Target uniaxial stress of Nb2Si3C5 (R3m): scan over strain along [0001] under uniaxial stress

The question was at which strain along [0001] under uniaxial stress the uniaxial stress of Nb2Si3C5 (R3m) would come to 3.248 GPa, with a tolerance of 0.600 GPa. Calculations with PET-OMAD-S in UPET 0.3.1 were used to answer it. The available settings were -2, -1, +1 and +2 %, and no runs were made at other values.

We started at -1 %, which gave -2.680 GPa. The result was too low, and it is known that more stretching needs more tensile stress. The search therefore moved to +2 %, which gave 5.713 GPa.

A straight line through the last two runs reached the target at about +1.1 %. The nearest available setting was +1 %, which gave 2.943 GPa. This met the requirement, and no further runs were made.

Below, the runs are listed in the order they were made.

\begin{tabular}{lr}
\hline
strain (\%) & uniaxial stress (GPa) \\
\hline
-1 & -2.680 \\
2 & 5.713 \\
1 & 2.943 \\
\hline
\end{tabular}